Among 11 crystals that contain zirconium, a crystal with an effective electron mass of 0.605 mₑ, within 0.010 mₑ, was sought. Candidates were calculated one after another using PBEsol in Quantum ESPRESSO. Values of minimum direct gap for each candidate, taken from earlier calculations, were as follows.

| candidate | minimum direct gap (eV) |
|---|---|
| CaZr2PbO6 (P4mm) | 3.411 |
| Zr2GeSnO8 (Pmm2) | 0.969 |
| Zr2Pb3O7 (I4/mmm) | 2.030 |
| ZrTiGe2O6 (Pmm2) | 2.049 |
| ZrHfGe2O8 (P-4m2) | 3.262 |
| Zr3Hf2O10 (R-3m) | 3.693 |
| BaMgZrTiO6 (F-43m) | 1.524 |
| Mg4Zr2SiGeN8 (P1) | 2.881 |
| ZrGeO4 (I-4m2) | 3.398 |
| Zr2HfSiO8 (P-4m2) | 1.781 |
| Zr2SiGeO8 (Pmmm) | 1.402 |

Candidates were picked using a trend seen in earlier results for crystals that contain zirconium, where those with a larger minimum direct gap mostly showed a larger effective electron mass. For the first candidate, ZrTiGe2O6, the calculated effective electron mass was 0.440 mₑ. Since the last result fell short of the target, Mg4Zr2SiGeN8 was tried next, as its minimum direct gap of 2.881 eV was larger. It gave 0.356 mₑ. The result for Mg4Zr2SiGeN8 moved away from the target, against the rule of thumb, so minimum direct gap was not all that counted. The search continued. Being too low, the value called for a crystal with a larger minimum direct gap. Zr3Hf2O10, at 3.693 eV, was chosen and gave 0.893 mₑ. The last two results, joined by a straight line, suggested a minimum direct gap of about 3.258 eV. The next run was therefore for ZrHfGe2O8, at 3.262 eV, and gave 0.560 mₑ. A straight line through the last two results gave about 3.320 eV for the minimum direct gap at the target. The candidate left closest to this was ZrGeO4, at 3.398 eV, and it gave 0.602 mₑ. With a result within the tolerance around the target of 0.605 mₑ, this crystal was taken as the match after five runs.